## Finding the biaxial strain in the (001) plane at which Ba2TiSnO6 (P4/mmm) reaches a given mean nearest-neighbour distance

In this exercise we look for the biaxial strain in the (001) plane at which Ba2TiSnO6 (P4/mmm) has a mean nearest-neighbour distance of 2.1611 Å, within 0.0007 Å. The calculations are done with PBEsol in VASP. In this exercise the calculations can be carried out only at the settings -1.5, -1, -0.5 and 0 %, so the answer must be chosen from among these values.

At 0 %, the starting point, the result is 2.1661 Å. At this stage the value is too high. It is known that stretching a crystal usually moves its atoms apart, and so the setting -0.5 % should bring the value closer to the target. The run gives 2.1624 Å.

The value moved the right way, though not far enough. A run further on, at -1 %, gives 2.1587 Å. The target of 2.1611 Å falls between the results for -1 % and -0.5 %, two neighbouring settings, and neither of these results lies within the tolerance. The nearer is -0.5 %, at 2.1624 Å. If the result changed linearly between the two settings, the target would be reached at about -0.68 %.